The question is at which biaxial strain in the (110) plane the density of LuNi2B2C (I4/mmm) reaches 8.700 g/cm³, within 0.010 g/cm³. Calculations with PET-OMat-S in UPET answer it. Calculations are available only at -1, -0.5, 0, +0.5 and +1 %, so the answer must be chosen from these settings.

The search begins at 0 % with a value of 8.569 g/cm³.
The value so far is too low. Since stretching a crystal usually lowers its density, the next run uses -1 %, which gives 8.695 g/cm³.
The target of 8.700 g/cm³ is thereby reached within the tolerance, after two runs in total.